# Screening of crystals of space group I-42m for a chosen formation energy

The aim is to identify, among 12 crystals of space group I-42m, one with a formation energy of -0.374 eV/atom (within 0.020 eV/atom), calculating candidates one after another with r2SCAN in GPAW.

The mean nearest-neighbour distance of each candidate, known from earlier calculations, is listed in the following table.

| candidate | mean nearest-neighbour distance (Å) |
|---|---|
| CdAu2SnS4 | 2.47 |
| CdAg2SiS4 | 2.30 |
| In2CdGeSb4 | 2.72 |
| In2CdGeBi4 | 2.82 |
| CdCu2SnTe4 | 2.64 |
| AlGaIn2Sb4 | 2.71 |
| ZnAg2PbS4 | 2.42 |
| In2CdGeP4 | 2.42 |
| In2CdGeAs4 | 2.52 |
| AlCd2AgTe4 | 2.70 |
| Cu3PS4 | 2.17 |
| Ca2GaCuSe4 | 2.54 |

For crystals of space group I-42m, earlier results indicate that the formation energy is mostly higher where the mean nearest-neighbour distance is larger. This relation was used to choose candidates. Calculation starts with CdAg2SiS4, which gives -0.569 eV/atom. Since the value is below the target, the next choice is ZnAg2PbS4, whose mean nearest-neighbour distance is larger at 2.42 Å. The result is -0.380 eV/atom. Hence this crystal is the one being looked for, and no further candidates need to be examined.